I am looking for a crystal among 9 crystals of two elements whose minimum optical phonon frequency is 286.55 cm⁻¹, give or take 10.00 cm⁻¹. Each candidate is calculated separately with PBEsol+D3(BJ) in GPAW 26.7.0. I start from the mean atomic mass, which is available for all candidates:

```
candidate             mean atomic mass (u)
GaN (wurtzite)                       41.87
LiAl (Fd-3m)                         16.96
LiAl3 (Cu3Au type)                   21.97
MgB2 (P6/mmm)                        15.31
Al2Cu (antifluorite)                 39.17
GaSe (P-6m2)                         74.35
SrGa2 (P6/mmm)                       75.69
LiGa (Fd-3m)                         38.33
GaSb (wurtzite)                      95.74
```

Earlier results for crystals of two elements show that those with a higher mean atomic mass mostly have a lower minimum optical phonon frequency. This relation guides the choice among the candidates. Starting with LiAl3, I obtain a minimum optical phonon frequency of 228.58 cm⁻¹. The value lies below the target, which points to a lower mean atomic mass. The next candidate is MgB2, with 15.31 u, and it yields 361.35 cm⁻¹. Linear estimate from the last two results: a mean atomic mass of about 19.06 u. Nearest remaining candidate: LiAl, with 16.96 u. Result: 291.86 cm⁻¹. That matches the target of 286.55 cm⁻¹, and the search ends after three runs.